At which biaxial strain in the (010) plane does the density of Ga2InSbP2 (Imm2) reach 4.98 g/cm³, within 0.01 g/cm³? Calculations with PET-OMAD-S in UPET answer this. The available settings are limited to 0, +0.5, +1 and +1.5 %.

Starting at +1 % gives a value of 4.95 g/cm³. It is known that stretching a crystal usually lowers its density. The value so far being too low, 0 % was chosen next and gave 5.02 g/cm³. A linear estimate points to roughly +0.57 %, so the next run is at the nearest setting, +0.5 %. It gives 4.98 g/cm³. This lies within the tolerance of the target, so the search ends.

The table below lists all runs described above, in the order in which they were made.

\begin{tabular}{lr}
\hline
strain (\%) & density (g/cm³) \\
\hline
1 & 4.95 \\
0 & 5.02 \\
0.5 & 4.98 \\
\hline
\end{tabular}